# Choosing among crystals that contain gallium to match a set minimum direct gap

This page records a search among 10 crystals that contain gallium for a minimum direct gap of 0.719 eV, with a tolerance of 0.070 eV. Each candidate is calculated in turn with PBEsol in VASP.

Earlier calculations provide the mean nearest-neighbour distance for every candidate, shown here.

| candidate | structure | mean nearest-neighbour distance (Å) |
|---|---|---|
| ScGa5N6 | R3 | 1.96 |
| Al6GaAs6P | Cm | 2.43 |
| AlGaIn2As2P2 | Pmm2 | 2.45 |
| AlGa3SbAs3 | Amm2 | 2.48 |
| Ga4N3F3 | Cm | 1.93 |
| LaAlGaSb3 | P3m1 | 2.74 |
| Al4GaAs2P3 | R3m | 2.39 |
| Ga2TeSeS | Cc | 2.38 |
| Mg2GaAgTe4 | I-42m | 2.69 |
| Al7GaN8 | Cm | 1.89 |

In earlier work on crystals that contain gallium, the minimum direct gap has generally been smaller where the mean nearest-neighbour distance is larger, so we pick candidates with that in mind.

Starting with Al7GaN8, the result is 3.761 eV. Since the value is too high, a crystal with a larger mean nearest-neighbour distance comes next. That is Mg2GaAgTe4, at 2.69 Å, and it yields 1.179 eV. Too high, then, so we look for a larger mean nearest-neighbour distance and pick LaAlGaSb3 (2.74 Å). The result is 0.362 eV. Across three runs, nothing turned up. The results and the search rule together point to a mean nearest-neighbour distance somewhere between 2.69 Å and 2.74 Å, and no remaining candidate has a value there. Of those calculated, LaAlGaSb3 came closest, with 0.362 eV.